## Finding the biaxial strain in the (001) plane that gives VPtTe4 (P2/m) the wanted strain normal to the plane

Our question is this: which biaxial strain in the (001) plane brings the strain normal to the plane of VPtTe4 (P2/m) to 1.0 %, to within 0.2 %? To find out, we run calculations with PBE+D3(BJ) in GPAW 26.7.0. Only the settings -2, -1, +1 and +2 % can be used for the runs, so we have to pick from this list.

We start at −2 % and get 2.2 %. Our result is too high, so we need to move the setting. We know that a crystal that is stretched in a plane usually gets thinner across it. That points us to −1 %, which gives 1.1 %. This is close enough to 1.0 %: −1 % gives 1.1 %. In total, we made two runs.